Control of volume per atom in SnSiO4 (F222) by biaxial strain in the (001) plane

This section searches for the biaxial strain in the (001) plane that gives SnSiO4 (F222) a volume per atom of 17.343 Å³, with a tolerance of 0.020 Å³. All runs use MACE-MPA-0, as implemented in MACE 0.3.16. The available settings are limited to -3, -2, -1 and 0 %.

A first calculation at -1 % gives 17.571 Å³. Given that stretching a crystal usually gives it more volume and that the present value is too high, the next run uses -3 %. Its result is 17.330 Å³. This run is within the tolerance, and the search concludes after two runs. An exact value of 17.343 Å³ corresponds, by interpolation between the runs, to about -2.89 %.